Question: at which pressure does the lattice parameter a of PbTiO3 (cubic perovskite) come to 3.9183 Å, within 0.0030 Å? I answer it with CHGNet 0.3.0 calculations in the chgnet package. The available settings are 0, 2.5, 5 and 7.5 GPa, and nothing in between.

Starting point 0 GPa. Result: 3.9752 Å. The value so far is too high. Since pressure usually shortens the lattice parameters, I moved to 2.5 GPa, which gave 3.9528 Å. A linear estimate gives about 6.4 GPa. I take 7.5 GPa, the nearest setting, and get 3.9188 Å. That is within the tolerance, so I stop here.